For KTaO3 (cubic perovskite), we search for the pressure that gives a mean nearest-neighbour distance of 2.1440 Å, with a tolerance of 0.0010 Å. The calculations use PET-OMAD-S in UPET. Runs can only be done at the following settings: 0, 2, 4 and 6 GPa.

At 2 GPa, our first calculation gives 2.1503 Å. A value that is too high has to be corrected, and because pressure usually brings the atoms closer together, the correction means going to 6 GPa. That run gives 2.1367 Å. A linear estimate from the last two runs points to about 3.9 GPa. We take 4 GPa, the closest available setting, and get 2.1434 Å. That is close enough to 2.1440 Å, and the search ends after three runs.

For reference, here are all of the runs in the order they were carried out.

\begin{tabular}{lr}
\hline
pressure (GPa) & mean nearest-neighbour distance (Å) \\
\hline
2 & 2.1503 \\
6 & 2.1367 \\
4 & 2.1434 \\
\hline
\end{tabular}